I search 12 crystals that contain indium for a band gap of 1.76 eV, within 0.09 eV. Each candidate gets its own HSEsol calculation in VASP 6.6.1. Before these calculations, r2SCAN serves to relax the crystal structures. For each candidate, the mean atomic mass is already known. The table gives it.

```
candidate,structure,mean atomic mass (u)
Zn3AlInO6,R3m,39.4
InP,zinc blende,72.9
LaYIn2O6,P4/mmm,55.3
Y2ScIn3N6,C2,54.3
AlGa2In3P6,Cm,58.1
Al3GaInSb5,Cm,87.4
In2AsP,R3m,83.9
GaInP2,P-4m2,61.6
Sc5InN6,P4/mmm,35.3
AlGa6InSb8,F-43m,95.9
AlIn3Sb3P,P3m1,96.0
LiInO2,P6_3/mmc,38.4
```

I let earlier results for crystals that contain indium guide the choice. In those, the band gap is mostly smaller where the mean atomic mass is higher.

The first candidate is Zn3AlInO6, with a band gap of 2.97 eV.

Since the result lies above the target, I pick GaInP2, whose mean atomic mass is higher at 61.6 u. It gives 1.77 eV.

This lies within the tolerance, so the search ends with this crystal after two runs.